### Pressure and the density of Si5Sn7 (P3m1)

At which pressure does the density of Si5Sn7 (P3m1) reach 4.95 g/cm³, within 0.01 g/cm³? This is answered by calculations with PET-OMAD-S in UPET 0.3.1. Only the settings 0, 0.5, 1 and 1.5 GPa can be computed.

At 0 GPa, the starting point, the result is 4.81 g/cm³. The current value is too low, and pressure raises the density. Accordingly, 0.5 GPa is chosen next. It gives 4.86 g/cm³. A straight line through the last two points puts the target near 1.40 GPa. We run at 1.5 GPa, the nearest available setting, and obtain 4.95 g/cm³. Since this value is within the tolerance, no further run is needed. In total, the search took three runs.

The table below lists all runs described above, in the order in which they were made.

```
pressure (GPa)  density (g/cm³)
0                          4.81
0.5                        4.86
1.5                        4.95
```